## Screening crystals of space group F-43m for band gap

To find which of 8 crystals of space group F-43m has a band gap of 6.4 eV within 0.2 eV, candidates are calculated singly with HSE06 in the unnamed code.

Earlier calculations give the mean nearest-neighbour distance for every candidate, as listed below.

```
candidate  mean nearest-neighbour distance (Å)
TiSiO4                                    1.65
LiScRhSb                                  2.76
HfSiO4                                    1.67
SiGeO4                                    1.62
LiYRhSb                                   2.85
SnSiO4                                    1.66
LiLuRhSb                                  2.83
SiPbO4                                    1.67
```

Among crystals of space group F-43m, a larger mean nearest-neighbour distance has mostly gone with a smaller band gap in earlier results. The search uses this to pick the next candidate.

First, SnSiO4 is calculated: 5.0 eV.

With the value too low, the next candidate is SiGeO4, with a smaller mean nearest-neighbour distance (1.62 Å). It yields 6.3 eV.

This crystal meets the target of 6.4 eV, so the search stops here.